A search was made for the number of layers that brought the band gap of HfSeS (P3m1) to 0.519 eV, within 0.007 eV, using calculations with PBE in GPAW. The crystal structures had been relaxed beforehand with PBE+D3(BJ). Only the settings 1, 2, 3 and 5 layers were accessible to the calculations.

At 3 layers, the initial calculation yielded 0.536 eV.

This was higher than the target. A single result did not show in which direction to move, so the calculation was repeated at 5 layers, which gave 0.514 eV. This value satisfied the tolerance set for the target, and the search finished after two runs in total.